This section describes a search for the biaxial strain in the (111) plane that brings the minimum direct gap of ZnTe (zinc blende) to 1.202 eV, with a tolerance of 0.007 eV. All runs use PBEsol in Quantum ESPRESSO 7.5. The available settings are limited to -0.5, 0, +0.5 and +1 %, and no runs are possible at other values.

The first run is made at 0 % and gives 1.267 eV. With the value too high and the direction unknown, the next run is placed at +1 %, where 1.132 eV is found.

A straight line through the last two runs reaches the target at about +0.48 %. The nearest available setting, +0.5 %, is used next and gives 1.199 eV. The search is complete after three runs: the setting +0.5 % gives 1.199 eV, which meets the target of 1.202 eV.